# The quasiparticle mass enhancement of crystals of space group I4/mmm that contain gallium: a targeted search

The question addressed here is which of 8 crystals of space group I4/mmm that contain gallium reaches a quasiparticle mass enhancement of 1.322, allowing a deviation of 0.040. Candidates were calculated singly with PBEsol+DMFT in w2dynamics 1.1.5 on the bands of Quantum ESPRESSO 7.5. The crystal structures used here had previously been relaxed with r2SCAN. The DMFT results are for the paramagnetic state at 600 K. The maximum instantaneous d-shell moment of each candidate is known from earlier calculations and is listed in the table below.

| candidate | max. instantaneous moment of a d shell (μB) |
|---|---|
| TiGa5Cu2 | 1.7 |
| Cr2Ga | 2.0 |
| V3GaCo4 | 1.9 |
| V2Ga | 1.9 |
| TiGa5Fe2 | 2.3 |
| Sc2Ga4FeGe2 | 1.7 |
| GaNi4Sn2Sb | 1.0 |
| Mn2Ga | 2.1 |

The selection is guided by earlier results for crystals of space group I4/mmm that contain gallium: in these, a larger maximum instantaneous d-shell moment mostly goes with a larger quasiparticle mass enhancement.

1. A first calculation on GaNi4Sn2Sb yields 1.231.
2. The next candidate is TiGa5Cu2, selected for its larger maximum instantaneous d-shell moment of 1.7 μB, since the previous value was too low. Its result is 1.079.
3. Contrary to the rule of thumb, the result for TiGa5Cu2 moved away from the target, so the maximum instantaneous d-shell moment is evidently not the only factor. The search continues. As the result falls short of the target, the search moves to a larger maximum instantaneous d-shell moment. The next candidate, V2Ga (1.9 μB), yields 1.351.

Since the value is within the tolerance, this crystal is identified as the one sought, and no further candidates need to be examined.